The runs below search for the biaxial strain in the (001) plane that gives K2NaGaAs2 (Ibam) a volume per atom of 26.590 Å³, allowing 0.060 Å³ either way. They were done with PBEsol in VASP 6.6.1. Calculations exist at -3, -2, -1 and 0 %. Settings in between were not run.

Starting at 0 %, the calculation gives 26.988 Å³. The value so far is too high. Since stretching a crystal usually gives it more volume, the next run uses -2 %, which gives 26.198 Å³.

Drawing a straight line through the last two results puts the target near -1.0 %. The closest setting that can be used is -1 %, and it gives 26.590 Å³. The result is within the tolerance, so the search stops here.

The runs described above are summarised in the table below, in the order in which they were performed.

```json
[
  {"strain (%)": 0, "volume per atom (Å³)": 26.988},
  {"strain (%)": -2, "volume per atom (Å³)": 26.198},
  {"strain (%)": -1, "volume per atom (Å³)": 26.590}
]
```